### Locating the biaxial strain in the (010) plane at which ReMo3S8 (Imm2) reaches a set density

At which biaxial strain in the (010) plane does the density of ReMo3S8 (Imm2) reach 5.621 g/cm³, within 0.020 g/cm³? We answer this with rev-vdW-DF2 calculations in VASP 6.6.1. Runs are possible only at -2, -1, 0, +1 and +2 %, so the answer is limited to these settings.

At 0 %, the first result is 5.695 g/cm³. Setting +2 % is tried next and gives 5.534 g/cm³. The choice follows from the last result being too high, since stretching a crystal usually lowers its density. A linear estimate from the last two runs puts the target near +0.9 %. We run at +1 %, the closest available setting, and obtain 5.614 g/cm³. With this, the target is met and the search is complete.